The goal is a band gap of 3.457 eV, within 0.090 eV. We test 11 crystals of space group Cm that contain nitrogen one by one, using PBE0 in the unnamed code. We used structures relaxed with PBE.

The mean atomic mass is known for every candidate. It is listed below.

```
candidate	mean atomic mass (u)
AlIn2BN4	40.43
Y2Al3BN6	29.47
YAlIn2N4	50.19
Al3In2BN6	33.79
Sc2AlGaInN5	37.15
Sc2Al3BN6	22.14
Sc2Al2InN5	32.87
Al3Ga2BN6	26.27
Sc2Ga2InN5	41.42
AlGaIn2N4	47.80
ScAlIn2N4	44.70
```

In earlier results for crystals of space group Cm that contain nitrogen, a smaller band gap mostly comes with a higher mean atomic mass. Candidates are chosen with this in mind.

1. The search begins with AlGaIn2N4, which gives 2.324 eV.
2. Below the target, the search moves to a lower mean atomic mass and takes Al3In2BN6 (33.79 u). This gives 3.467 eV.

The tolerance is met. The search is complete after two runs.